We want to find the strain along [0001] under uniaxial stress at which Al2O3 (R-3) has a minimum direct gap of 5.68 eV, give or take 0.01 eV. The runs use PBEsol in the unnamed plane-wave code. You can choose from -1, 0, +1 and +2 %. Other settings cannot be run.

Our first setting is 0 %, which gives 5.84 eV. We are above the target, but one run does not give us a slope. At -1 %, the next run gives 5.85 eV. Wrong direction. On the other side, at +2 %, the run gives 5.69 eV. Since the value is within the tolerance, the workflow stops at this point.

For reference, here are all of the runs from this section in the order they were made.

| strain (%) | minimum direct gap (eV) |
|---|---|
| 0 | 5.84 |
| -1 | 5.85 |
| 2 | 5.69 |